### Searching crystals that contain carbon for a chosen transverse speed of sound

Which of 13 crystals that contain carbon has a transverse speed of sound of 3.378 km/s, within 0.100 km/s? We calculate the transverse speed of sound for one candidate at a time with PBEsol in the unnamed plane-wave code.

We already know the volumes per atom from earlier calculations. They are:

```
candidate	structure	volume per atom (Å³)
AlRuWC	P-6m2	12.11
VWCS	R3m	11.91
AlMoC2	P-6m2	11.37
CrMo3C2N2	P-6m2	9.53
HfTaNb2C4	I-4m2	11.26
MoSi2C3	P3m1	11.09
HfNbC	R3m	14.84
Hf2WC3	I4/mmm	11.43
VWC2	P-3m1	9.77
Zr4CN3	I4/mmm	12.03
CrMoCN	P-6m2	8.98
Ti3C2N	P-3m1	9.69
V3MoC2	P-3m1	11.02
```

Earlier results for crystals that contain carbon link the two properties: a larger volume per atom usually means a lower transverse speed of sound. We use this to choose. The first calculation, for CrMo3C2N2, gives a transverse speed of sound of 5.428 km/s. That is too high. So we take a crystal with a larger volume per atom: Zr4CN3, at 12.03 Å³. It gives 4.871 km/s. Since the value is too high, the next candidate has a larger volume per atom. That is HfNbC, with 14.84 Å³. Its result is 2.192 km/s. That is too low. So we take a crystal with a smaller volume per atom: AlRuWC, at 12.11 Å³. It gives 3.039 km/s. After four runs, no crystal reached the target of 3.378 km/s. The results and the search rule point to a volume per atom between 12.03 Å³ and 12.11 Å³. None of the untried candidates falls there. The closest was AlRuWC, with 3.039 km/s.